Finding the pressure that gives TaN (WC type) a chosen lattice parameter a

For TaN (WC type), the lattice parameter a should reach 2.8728 Å, give or take 0.0010 Å. The setting varied is the pressure, and each run uses LDA in SIESTA 5.4.2. Runs are available only at the following settings: 0, 3, 6, 9 and 12 GPa.

The first calculation is done at 0 GPa and comes out at 2.9027 Å. At this point the value is too high. We know that pressure usually shortens the lattice parameters. Following that, the next choice is 6 GPa, and the result is 2.8872 Å. A straight line through the last two runs reaches the target at about 11.6 GPa. The nearest available setting is 12 GPa, which gives 2.8727 Å. This result is close enough to the target of 2.8728 Å, and the search stops after three runs.